We searched 9 films that contain tin for a surface energy of 0.32 J/m² (within 0.02 J/m²). The surface energy of each candidate was computed in turn with PBE in VASP 6.6.1. For reference, the table below lists the mean nearest-neighbour distance of each candidate, taken from earlier calculations.

\begin{tabular}{lrrr}
\hline
candidate & crystal structure & film & mean nearest-neighbour distance (Å) \\
\hline
CuAuSn8(010) & C222 & 11.8 Å & 2.783 \\
Ni3Sn4(001) & C2/m & 15.3 Å & 2.586 \\
CdPt2Sn(11-20) & P-6m2 & 6.2 Å & 2.711 \\
CuSn4(110) & Ccce & 8.5 Å & 2.702 \\
AuPdSn2(11-20) & P-3m1 & 4.2 Å & 2.720 \\
ZnPtSn2(10-10) & P-3m1 & 11.4 Å & 2.668 \\
Si2GeSnC2(010) & Cm & 5.2 Å & 1.994 \\
CsRbSnBr6(110) & F-43m & 11.8 Å & 2.894 \\
ZnSnO3(0001) & R-3 & 4.8 Å & 1.955 \\
\hline
\end{tabular}

For films that contain tin, earlier results indicate that the surface energy is mostly lower where the mean nearest-neighbour distance is larger. We rely on this when choosing candidates.

We begin with CuSn4(110), whose surface energy comes out at 0.40 J/m². To bring the result down, we pick a crystal with a larger mean nearest-neighbour distance, namely CuAuSn8(010) (2.783 Å), and obtain 0.31 J/m². This is within the tolerance of the target value, so this crystal is the one we were looking for, found after two runs.